The Fermi velocity of Cu (fcc) depends on the pressure. We look for the pressure that gives 11.035 ×10⁵ m/s, within 0.005 ×10⁵ m/s. For this we run PBEsol calculations in VASP. Only a fixed set of settings is available. These are 0, 1.5, 3 and 6 GPa.

A first run at 0 GPa gives 10.983 ×10⁵ m/s. The first run used the setting at one end of the range, and its result was too low. Only settings on one side of it are left. The next run uses 1.5 GPa. It gives 11.009 ×10⁵ m/s. Draw a straight line through the last two results. It meets the target near 3.0 GPa. The closest setting we can use is 3 GPa, which gives 11.034 ×10⁵ m/s. The tolerance is met. The search took three runs in total.